**Adjusting thickness of a film with (100) faces to set the density of states near the Fermi level of ZrHfCN (Pmn2_1)**

The question was at which thickness of a film with (100) faces the density of states near the Fermi level of ZrHfCN (Pmn2_1) reached 0.523 states/eV per atom, within 0.006 states/eV per atom. It was answered with PBE calculations in the unnamed plane-wave code. Runs were available for 4.8, 6.4, 8.1 and 9.7 Å, and only for these.

The run at 9.7 Å came first and yielded 0.456 states/eV per atom.

With the first run at the end of the range and its value too low, only one direction was left to search. The run at 8.1 Å followed and returned 0.462 states/eV per atom.

A further step in the same direction, to 6.4 Å, gave 0.527 states/eV per atom.

The search ended here, since the result was within the tolerance.